Aim: find the biaxial strain in the (001) plane at which In4CuAuSn4 (C2) has a mean nearest-neighbour distance of 2.7631 Å, within 0.0010 Å. Method: PBEsol, run in VASP. Calculations are limited to -0.75, 0, +0.75 and +1.5 %.

Starting at 0 %, the value comes out at 2.7493 Å.

So far the result is too low. It is known that stretching a crystal usually moves its atoms apart. The search therefore moves to +1.5 %, which gives 2.7628 Å.

That meets the target of 2.7631 Å within the tolerance, so no further runs are needed.